## Crystals of space group I-4m2 screened for a given maximum zone-centre phonon frequency without LO shift

This search looked among 14 crystals of space group I-4m2 for one with a maximum zone-centre phonon frequency without LO shift of 262.2 cm⁻¹, within 10.0 cm⁻¹, calculating one candidate after another with PBE in CP2K 2026.2.

For each candidate the volume per atom was known from earlier calculations, as listed in the following table.

```
candidate   volume per atom (Å³)
Al2InBi3                    35.5
PdPtSi                      15.8
YTaSi2O8                    11.2
In3Sb2P                     33.2
AlIn2As3                    27.6
Si2Pb                       26.6
RbZn2AsS                    28.1
RbCd2AsS                    33.5
GePb3C2                     24.2
Si2Ge                       21.5
GeBi2Te2S2                  29.0
Si2Sn                       25.3
Sc2GeTe4                    29.5
ZrHfSi2S8                   21.2
```

The candidates were ordered using earlier results for crystals of space group I-4m2: in those, a larger volume per atom mostly meant a lower maximum zone-centre phonon frequency without LO shift. First, ZrHfSi2S8 was calculated: 567.5 cm⁻¹. The result was too high. Next came In3Sb2P, with a larger volume per atom of 33.2 Å³, which gave 263.3 cm⁻¹. The crystal sought had been found, after two runs.